## The share of N replaced by C at which YScGa4N6 (Cm) attains a specified lattice parameter b

This brief records a search for the share of N replaced by C that brings the lattice parameter b of YScGa4N6 (Cm) to 10.18 Å, to within 0.01 Å, using PBE as implemented in VASP 6.6.1. Only the settings 0, 5.56, 8.33 and 16.67 % are accessible to the calculations.

The search begins at 16.67 %, which gives 10.41 Å.

An extreme setting was used for the first run, and the resulting value exceeded the target. The remaining settings all lie on one side of it. Of these, 5.56 % came next and gave 10.24 Å.

The straight line through the previous two results meets the target at about 1.6 %. Taking the nearest available setting, 0 %, the value obtained is 10.18 Å.

The value is sufficiently close to the target of 10.18 Å, and the search is complete after three runs.